**Finding the biaxial strain in the (0001) plane at which ZrTe2 (CdI2 type) reaches a target Fermi velocity**

We look for the biaxial strain in the (0001) plane that brings the Fermi velocity of ZrTe2 (CdI2 type) to 4.69 ×10⁵ m/s (tolerance 0.03 ×10⁵ m/s), using PBE+D3(BJ) in VASP. Runs are possible only at 0, +0.75, +1.5 and +2.25 %.

At 0 %, the first result is 5.35 ×10⁵ m/s. The first run uses the setting at one end of the range and gives a value that is too high. Only settings on one side remain, so +0.75 % comes next. It gives 5.14 ×10⁵ m/s.

A linear estimate places the target at about +2.36 %. Since +2.25 % is the nearest available setting, the next run uses it and gives 4.70 ×10⁵ m/s. With this result inside the tolerance, the search ends. It takes three runs in all.